## Finding the pressure that gives MoTeS (R3m) a chosen band gap

Using TASK in GPAW, we look for the pressure that brings the band gap of MoTeS (R3m) to 0.41 eV, within 0.01 eV. Before these calculations, we relax the crystal structures with PBE+D3(BJ). Runs are available at 0, 1, 2 and 4 GPa and at no other setting, so the answer must be one of these.

A first calculation at 0 GPa gives 0.54 eV. Our first choice is the setting at one end of the range, and the result is too high. Only one side is left to search. We continue with 2 GPa, which gives 0.42 eV. With this value inside the tolerance, the search is complete after two runs.